The aim is to find the strain along [110] under uniaxial stress at which InCdTeSe (P4/mmm) has a mean nearest-neighbour distance of 2.8917 Å, to within 0.0010 Å. I use PBEsol in GPAW. The settings I can compute are limited to 0, +1.5, +3 and +4.5 %.

At 0 %, the result is 2.9169 Å. My first run used the setting at one end of the range, and its result came out too high. That leaves only settings on one side, so I ran +3 % next, which gives 2.8990 Å. A linear estimate from the two latest runs gives about +4.2 %. The closest setting I can use is +4.5 %. It gives 2.8914 Å. The value is close enough to 2.8917 Å, so I end the search after three runs.